I looked for the biaxial strain in the (11-20) plane at which the band gap of YSc3O6 (R3) hits 3.976 eV (tolerance 0.020 eV), using PBE in Quantum ESPRESSO 7.5. Runs are only available at 0, +1.5, +3 and +4.5 %.

Starting at 0 %: 4.309 eV. The value from the first run, at the edge of the available settings, is too high. That leaves one direction only, and +1.5 % gives 4.210 eV. The last two runs, joined by a straight line, put the target near +5.0 %. The closest available, +4.5 %, gives 3.983 eV. This is within the tolerance, and the search is done.

Full list of runs, in the order in which they were done:

```
strain (%)  band gap (eV)
0                   4.309
1.5                 4.210
4.5                 3.983
```